Problem: which of 10 crystals that contain aluminium has a longitudinal speed of sound of 6.37 km/s, within 0.20 km/s? We calculate the longitudinal speed of sound one candidate at a time, with PBEsol in the unnamed plane-wave code.

For each candidate, the volume per atom is known from earlier work. We list them here.

| candidate | structure | volume per atom (Å³) |
|---|---|---|
| AlNiCuIr | Pmmm | 12.2 |
| Al3InO6 | R3 | 9.5 |
| AlGaIn2Sb3As | Cm | 30.0 |
| AlCuRu2 | I-4m2 | 13.0 |
| AlInBSb3 | Imm2 | 26.7 |
| AlFe7 | I4/mmm | 11.1 |
| Sc2AlN3 | P4/mmm | 10.3 |
| Sc3Al3Ga2Pt | P-62m | 17.3 |
| Al2B4Sb2AsP3 | Cm | 16.9 |
| Al3Cd | P-6m2 | 17.6 |

We can use a trend found in earlier results for crystals that contain aluminium. In these crystals, the longitudinal speed of sound is mostly lower where the volume per atom is larger. That guides our choice.

First we take AlInBSb3. Its longitudinal speed of sound is 4.24 km/s. The last result lies below the target. We pick Al3Cd, since its volume per atom of 17.6 Å³ is smaller. Its result is 4.84 km/s. That value is too low. A smaller volume per atom should help, so we try AlNiCuIr (12.2 Å³). The result is 5.34 km/s. We are below the target. We therefore move to a smaller volume per atom. The candidate Sc2AlN3 has 10.3 Å³ and gives 10.25 km/s. The linear estimate gives a volume per atom of 11.8 Å³. The best match left is AlFe7, at 11.1 Å³. The calculation gives 6.12 km/s. Consider the range that the search rule and the earlier results allow. The wanted volume per atom lies between 10.3 Å³ and 11.1 Å³. We check the untried candidates against this range. None of them falls inside it. The best result remains 6.12 km/s, obtained for AlFe7.